The question is at which share of S replaced by Se the maximum zone-centre vibration frequency of LaS (rock salt) comes to 191.3 cm⁻¹, within 4.0 cm⁻¹. The runs use PBEsol in SIESTA. The choice of setting is limited to 0, 25, 50, 75 and 100 %.

The search starts at 25 %. The result is 250.2 cm⁻¹. The result lies above the target. A second run at 75 % is needed to find the direction. It gives 217.9 cm⁻¹. The step helped, but more is needed. At 100 %, the run gives 190.3 cm⁻¹. The result is close enough to the target. No further run is needed.